Which biaxial strain in the (11-20) plane gives SiC (P6_3mc) a mean nearest-neighbour distance of 1.912 Å? A deviation of up to 0.001 Å is accepted. The mean nearest-neighbour distance is calculated with MACE-MPA-0 in MACE. Calculations can be done for -1, 0, +1 and +2 % and for no other setting.

Start at +1 %. This gives 1.906 Å. The result is too low, and stretching a crystal usually moves its atoms apart. So +2 % is the next setting. It yields 1.912 Å. This meets the target, 1.912 Å, within the tolerance. The search took two runs.